Target: a band gap of 6.10 eV for LiCl (rock salt), give or take 0.02 eV. The setting to find is the biaxial strain in the plane normal to [001]. Calculations are done with PBE in the unnamed code. The available settings are -3, -2.5, -2, -1.5, -1, -0.5, 0, +0.5, +1, +2 and +3 %. There are no runs at any other setting.

The first calculation, at +0.5 %, yields 6.22 eV. That is too high, and one run does not tell us which way to go. So a second run at -2 %: it gives 6.33 eV. A straight line through the last two runs reaches the target at about +3.23 %. The nearest available setting is +3 %, which gives 6.02 eV. Draw a straight line through the last two points: it hits the target near +1.71 %. We take +2 %, the closest setting, and get 6.10 eV. Inside the tolerance. The search finishes after four runs.